Problem: find the strain along [001] under uniaxial stress for which the density of Na2MgSe2 (Ibam) is 3.069 g/cm³, within 0.004 g/cm³. Method: calculations with PBEsol, carried out in VASP 6.6.1. We are restricted to runs at -2.4, -1.2, 0, +1.2 and +2.4 %.

The first run, at -1.2 %, gives 3.048 g/cm³. The value so far is too low. Since stretching a crystal usually lowers its density, the next setting to try is -2.4 %, which gives 3.069 g/cm³. No more runs are needed, since this result is within the tolerance of the target.